### Search among crystals of space group R3 for a target band gap

The band gap of 12 crystals of space group R3 is calculated one candidate at a time, with WC in GPAW, until one reaches 1.20 eV within 0.10 eV. Before these calculations, each structure was relaxed with PBE. The mean atomic mass of each candidate is already known:

```
candidate   mean atomic mass (u)
Al2GaInSe6                 71.23
Cd2GeSnO6                  51.22
Li2NbSbO6                  32.45
BaSrLaRuO6                 56.09
NaLiTaNbS6                 49.61
Na2TaNbS6                  51.22
RbLiNb2O6                  37.42
Li2TaNbS6                  48.01
LuAl2GaO6                  39.47
Nb2PbO6                    54.33
Mg2SiGeO6                  24.53
Na2NbSbO6                  35.66
```

The choice is guided by earlier results for crystals of space group R3: a higher mean atomic mass usually comes with a smaller band gap. For Al2GaInSe6, the first candidate, the band gap is 0.00 eV. The value lies below the target, so BaSrLaRuO6 is chosen for its lower mean atomic mass, 56.09 u. It yields 0.31 eV. The result lies below the target, so Li2TaNbS6 is tried next, as its mean atomic mass is lower (48.01 u). It gives 0.82 eV. The last two results, joined by a straight line, suggest a mean atomic mass of about 41.99 u. The nearest candidate still available is LuAl2GaO6 at 39.47 u. It gives 3.59 eV. The four runs ended without a result for 1.20 eV. No untried candidate has a mean atomic mass between 39.47 u and 48.01 u, the range in which the results and the search rule place the wanted crystal. The closest was Li2TaNbS6, with 0.82 eV.